## Locating the strain along [001] under uniaxial stress at which AlGa2As2P (Imm2) reached the desired band gap

We sought the strain along [001] under uniaxial stress at which AlGa2As2P (Imm2) had a band gap of 1.545 eV, within 0.010 eV, and answered the question with r2SCAN in GPAW. The crystal structures had been relaxed beforehand with PBE. Calculations could be performed at -1.2, 0, +1.2 and +2.4 %, and at these settings alone.

Starting at 0 %, the calculation gave 1.615 eV. The value was too high. Since one run alone did not indicate the direction, a second one followed at -1.2 %, giving 1.675 eV.

The last two runs, joined by a straight line, pointed to about +1.4 %. The next run was therefore made at +1.2 %, the nearest setting available, and gave 1.547 eV. This result met the target of 1.545 eV within the tolerance, which ended the search after three runs.